Finding the biaxial strain in the (0001) plane that gives GeBi2Sb2Te7 (P3m1) the wanted minimum direct gap

Using CP2K 2026.2 with optB88-vdW, I searched for the biaxial strain in the (0001) plane at which the minimum direct gap of GeBi2Sb2Te7 (P3m1) comes to 0.406 eV, within 0.007 eV. For this check, the available settings are -2.4, -1.6, -0.8 and 0 %, so the answer has to come from one of those.

Starting at 0 % gives 0.360 eV.
First run: an extreme setting, and the value is too low. There is nothing further out in that direction, so the search moves the other way. -1.6 % gives 0.452 eV.
Drawing a straight line through the last two results puts the target near -0.80 %. I ran the nearest setting, -0.8 %, and got 0.405 eV.
That meets the target of 0.406 eV within the tolerance. The search is finished.